Using MACE with MACE-MPA-0, we search for the biaxial strain in the (001) plane that gives TlCuSe2 (I-42d) a density of 6.650 g/cm³, accepting any result within 0.004 g/cm³ of this value. The setup permits computations at -0.75, 0, +0.75 and +1.5 %, and no further settings are included in the series.

We begin at −0.75 %, where the calculation yields 6.678 g/cm³. As the current result is too high and stretching a crystal usually lowers its density, the search continues on the side this indicates, with 0 %. That run gives 6.650 g/cm³. The target of 6.650 g/cm³ is thus met within the tolerance, which concludes the search.